Determination of the number of layers at which PbI2 (P6_3mc) attains a prescribed band gap

At which number of layers does the band gap of PbI2 (P6_3mc) come to 2.16 eV, within 0.02 eV? Calculations with PBEsol+D3(BJ), carried out in GPAW, are used to answer this. Before these calculations, the structures were relaxed with PBE+D3(BJ). Runs are possible at 1, 2, 3 and 4 layers, and at no intermediate or other setting.

The first run, at 2 layers, gives 2.34 eV. This value is too high. Since a single run does not show in which direction to move, a second run is made at 1 layer. It gives 2.48 eV.

The change was in the wrong direction. A run on the other side, at 4 layers, yields 2.16 eV. This lies within the tolerance of the target value, and no further runs are needed.